The question was at which biaxial strain in the (001) plane the minimum direct gap of Mg2Zn2TeSeS2 (P1) would be 1.766 eV, with a tolerance of 0.020 eV. It was answered by runs with PBE in VASP 6.6.1. Only the settings -3, -2, -1 and 0 % were open to calculation.

The first run, at 0 %, gave 1.437 eV. At the outermost setting, the first run had returned a value below the target. The search continued on the one remaining side with −1 %, which gave 1.562 eV. A straight line through the last two runs reached the target at about −2.6 %. The nearest available setting, −3 %, gave 1.761 eV. The target of 1.766 eV was thereby met within the tolerance, and the search ended after three runs.